We look for the biaxial strain in its plane that gives Hf2SnSe3S3 (single layer) an electron affinity of 5.33 eV, within 0.02 eV, using PBE calculations in VASP 6.6.1. The available runs cover -3, -1.5, 0, +1.5 and +3 % and nothing in between.

At 0 %, the first calculation yields 5.50 eV.

To see which way the value moves after a first result that is too high, we add a run at -1.5 % and obtain 5.42 eV.

Treating the change between the last two runs as linear, we expect the target near -3.2 %. The run at -3 %, the nearest available, gives 5.32 eV.

With the target reached within the tolerance, no further runs are needed. In total the search took three runs.